Searching among crystals that contain copper for a crystal with a chosen transverse speed of sound

This search looks among 15 crystals that contain copper for a transverse speed of sound of 2.14 km/s within 0.06 km/s. Each candidate is calculated in turn with PBEsol in the unnamed plane-wave code.

Earlier calculations already provide volume per atom for all candidates, summarised in this table.

| candidate | structure | volume per atom (Å³) |
|---|---|---|
| Ba2CuAgO3 | Cm | 21.27 |
| La2YCu3O6 | C2/m | 16.77 |
| AlCuRu2 | Pmm2 | 13.12 |
| Al5CuRuW | P4/mmm | 14.02 |
| Zr3Al3Cu2Pt | P-62m | 16.63 |
| Tl2CuAgTe4 | I-4 | 32.33 |
| BaCu2S2 | I4/mmm | 18.27 |
| Th8CdCu3 | P422 | 25.31 |
| TiAlCuAg | P4mm | 14.74 |
| GaCuTe2 | I4_1/amd | 21.87 |
| Ga2CuPSe2 | I-4m2 | 21.01 |
| Ti2Al2NiCu2Pt | P-4m2 | 13.44 |
| TiCuAgRu | P4mm | 14.28 |
| Cu2Ru | Immm | 12.18 |
| MgZnAlCuTe4 | I-4 | 28.64 |

For crystals that contain copper, earlier results indicate that transverse speed of sound mostly falls where volume per atom is larger. The search uses this to pick candidates.

For the first candidate, Cu2Ru, the transverse speed of sound comes out at 2.52 km/s. Since the result is above the target, Zr3Al3Cu2Pt is chosen next for its larger volume per atom of 16.63 Å³. Its result is 3.21 km/s. Contrary to the rule of thumb, the value for Zr3Al3Cu2Pt lies further off, so volume per atom does not settle everything. The search goes on from here. Since the result is too high, MgZnAlCuTe4 is chosen next for its larger volume per atom of 28.64 Å³, and it gives 1.99 km/s. Next, Th8CdCu3 is chosen, since its volume per atom of 25.31 Å³ lies nearest to the 27.16 Å³ given by a straight line through the last two results. It gives 1.65 km/s. The result for Th8CdCu3 moved away from the target, against the rule of thumb, so volume per atom is not all that counts. The search goes on. Since the result is too low, Ga2CuPSe2 is chosen next for its smaller volume per atom of 21.01 Å³, and it gives 2.64 km/s. From the last two results, a straight line points to a volume per atom of about 23.18 Å³. Closest to that is GaCuTe2, with 21.87 Å³, which gives 2.11 km/s. Being within the tolerance, this crystal concludes the search.